Task: among 12 crystals that contain titanium, find one whose longitudinal speed of sound is 6.5 km/s, within 0.1 km/s. The longitudinal speed of sound comes from PET-OMAD-S calculations in UPET, done one at a time. The table below gives the mean nearest-neighbour distance of every candidate, taken from earlier calculations.

\begin{tabular}{lr}
\hline
candidate & mean nearest-neighbour distance (Å) \\
\hline
TiNbAl6 (C2/m) & 2.695 \\
TiTaMo2 (P4/mmm) & 2.735 \\
HfTiB2 (R-3m) & 2.293 \\
ZrHf2TiN4 (Cm) & 2.195 \\
Ba2TiMoO6 (P4/mmm) & 2.149 \\
Ti2Pd3MoGe3 (Amm2) & 2.527 \\
Hf2TiC3 (P-3m1) & 2.243 \\
TiSi2 (Cmcm) & 2.486 \\
ZrHfTi2Si4Ge4 (C2) & 2.629 \\
TiWCN (R3m) & 2.115 \\
ZrTiC2 (C2/m) & 2.207 \\
ZrTi6N7 (R-3m) & 2.117 \\
\hline
\end{tabular}

Previous results for crystals that contain titanium suggest a link: a larger mean nearest-neighbour distance mostly comes with a lower longitudinal speed of sound. The choice of candidates follows this.

The search starts with ZrTi6N7, which gives 9.0 km/s. Too high. The search moves to a larger mean nearest-neighbour distance and takes Ti2Pd3MoGe3 (2.527 Å). Its result is 5.4 km/s. That is too low, so the next candidate has a smaller mean nearest-neighbour distance: Hf2TiC3, with 2.243 Å. It gives 6.5 km/s. This crystal meets the target, which ends the search after three runs.